## Picking a crystal with a given defect formation energy from indium vacancies in crystals that contain phosphorus

This search goes through 11 indium vacancies in crystals that contain phosphorus to find one with a defect formation energy of 2.30 eV, within 0.07 eV. The defect formation energy is calculated for one candidate at a time, using MACE-MPA-0 in MACE 0.3.16.

From previous calculations, we already know the outward shift of the neighbours of every candidate. They are listed below.

| candidate | crystal structure | defect | mean outward shift of neighbours (Å) |
|---|---|---|---|
| In4SbAs2P | Pm | In vacancy (next to 3 As and 1 Sb), cell of 31 atoms | -0.650 |
| In3AsP2 | P3m1 | In vacancy (next to 4 P), cell of 23 atoms | -0.171 |
| AlIn2P3 | P3m1 | In vacancy (site 1 of 2), cell of 23 atoms | -0.244 |
| Ga2InP3 | I-4m2 | In vacancy, cell of 29 atoms | -0.232 |
| In3AsPN | P3m1 | In vacancy (next to 1 As and 3 P), cell of 35 atoms | -0.440 |
| GaIn5P6 | P-4m2 | In vacancy (site 3 of 3), cell of 23 atoms | -0.231 |
| Ga3In3As5P | Pmm2 | In vacancy (next to 2 As and 2 P), cell of 23 atoms | -0.305 |
| AlGa3In2P6 | Cm | In vacancy (site 1 of 2), cell of 23 atoms | -0.218 |
| InPS4 | I-4 | In vacancy, cell of 29 atoms | 0.433 |
| In5SbAs3P | Cm | In vacancy (site 4 of 5), cell of 29 atoms | -0.308 |
| In4AsP3 | Amm2 | In vacancy (next to 1 As and 3 P), cell of 31 atoms | -0.218 |

The choice is guided by a trend seen in earlier results for indium vacancies in crystals that contain phosphorus: the ones with a larger outward shift of the neighbours mostly have a higher defect formation energy.

The first candidate, the In vacancy in In3AsP2, gives 3.07 eV. The result is above the target, so we move to a smaller outward shift of the neighbours and try the In vacancy in In3AsPN, at -0.440 Å. It gives 2.80 eV. That is too high. The next candidate, the In vacancy in In4SbAs2P, has a smaller outward shift of the neighbours (-0.650 Å) and gives 1.74 eV. The search ends here. From the numbers so far and the rule guiding the search, the crystal we want needs an outward shift of the neighbours somewhere between -0.650 Å and -0.440 Å. None of the candidates still untested falls in that range, so we are stopping. The best we saw was the In vacancy in In3AsPN, with 2.80 eV.